**Density of B2AsN (P-4m2) as a function of pressure**

Target: density of B2AsN (P-4m2) equal to 4.80 g/cm³ ± 0.01 g/cm³, varying the pressure. Method: GFN1-xTB, run in tblite 0.8.0. The set of permitted settings is restricted to 0, 3, 6 and 9 GPa.

The first run, at 3 GPa, gives 4.86 g/cm³. The current result is too high, and pressure raises the density. The search therefore moves to 0 GPa. Result: 4.80 g/cm³. The deviation from 4.80 g/cm³ is within the tolerance. The search is complete after two runs.